Locating the strain along [0001] under uniaxial stress at which Al3InC3 (P-6m2) reaches the wanted uniaxial stress

Goal: find the strain along [0001] under uniaxial stress at which the uniaxial stress of Al3InC3 (P-6m2) reaches 2.552 GPa, within 0.300 GPa. We run LDA calculations in GPAW. The only settings we can calculate are -1, -0.5, +0.5 and +1 %.

The run at −0.5 % gives −1.520 GPa.
The value so far is too low. Since more stretching needs more tensile stress, the next run moves to +1 %, which gives 2.510 GPa.
The value is close enough to 2.552 GPa, so the search closes after two runs.